Biaxial strain in the (0001) plane as a handle on the density of AlBN2 (P3m1)

For AlBN2 (P3m1), the task is to tune the biaxial strain in the (0001) plane until the density is 3.175 g/cm³ to within 0.010 g/cm³. The calculations were done with PBEsol in VASP. For reference, the setup only allows runs at 0, +1.5, +3 and +4.5 %.

Starting at +4.5 %, the result is 3.100 g/cm³. The current value is too low, and stretching a crystal usually lowers its density. That makes +1.5 % the sensible next step. It gave 3.247 g/cm³. A straight line through the last two runs hits the target at about +3.0 %. The nearest setting available is +3 %, which gives 3.171 g/cm³. Good enough, as it's inside the tolerance, and the search ends there.